Goal: find the pressure that gives GePb3C2 (P3m1) a mean nearest-neighbour distance of 2.414 Å, to within 0.001 Å. Method: PBEsol+SOC in the unnamed plane-wave code. Runs are possible only at 0, 1, 2 and 3 GPa.

The search begins at 0 GPa, where the value is 2.422 Å.
So far the value is too high. Physics helps here: pressure usually brings the atoms closer together. The next run therefore uses 2 GPa and gives 2.406 Å.
From the last two runs, a linear estimate gives about 1.0 GPa. The closest setting we can use is 1 GPa. This gives 2.414 Å.
This meets the target of 2.414 Å. The search took three runs.